## Locating a target mean nearest-neighbour distance within a set of crystals of space group P-31m

Calculations with UPET at the PET-OMAD-S level were carried out candidate by candidate to find which of 11 crystals of space group P-31m has a mean nearest-neighbour distance of 2.027 Å within 0.009 Å.

The table below gives the known mean atomic mass for all candidates.

| candidate | mean atomic mass (u) |
|---|---|
| BaW2O6 | 66.8 |
| CaSb2O6 | 42.2 |
| Nb2N | 66.6 |
| PbAs2O6 | 50.3 |
| SrW2O6 | 61.3 |
| CaW2O6 | 56.0 |
| CaAs2O6 | 31.8 |
| Li2NbF6 | 24.5 |
| GaSiO3 | 29.2 |
| SrGeTeS6 | 53.4 |
| MgW2O6 | 54.2 |

The choice among the candidates is guided by earlier results for crystals of space group P-31m, in which a higher mean atomic mass mostly came with a larger mean nearest-neighbour distance.

For the first candidate, CaW2O6, the calculation gives 2.015 Å. Since the result falls short of the target, we moved to a higher mean atomic mass and calculated SrW2O6 (61.3 u), obtaining 2.030 Å. This crystal is therefore the one that was looked for, and the search ends after two runs.